Among 11 crystals of space group I-4m2, a crystal with an effective electron mass of 2.80 mₑ, within 0.01 mₑ, was sought. Candidates were calculated one after another using AM05 in SIESTA. Earlier calculations had already given band gap for every candidate. These values are listed below.

```
candidate	band gap (eV)
NaLiLu2O4	3.99
Zn4CdO5	0.50
Al2In3As5	0.40
Al2In3N5	0.59
Al2In3P5	1.30
Mg4PNCl2	1.49
MgZn4O5	1.24
LuScP2O8	4.41
NaLu2AgO4	0.40
Zn5TeSe2S2	1.21
Al3Sb2As	0.97
```

Earlier results for crystals of space group I-4m2 showed that those with a larger band gap mostly had a larger effective electron mass. This guided the choice of candidates.

1. The first calculation, for Mg4PNCl2, gave 0.22 mₑ.
2. To bring the value up toward the target, LuScP2O8 was taken next for its larger band gap of 4.41 eV. The result was 2.80 mₑ.

With a result within the tolerance around the target of 2.80 mₑ, this crystal was taken as the match after two runs.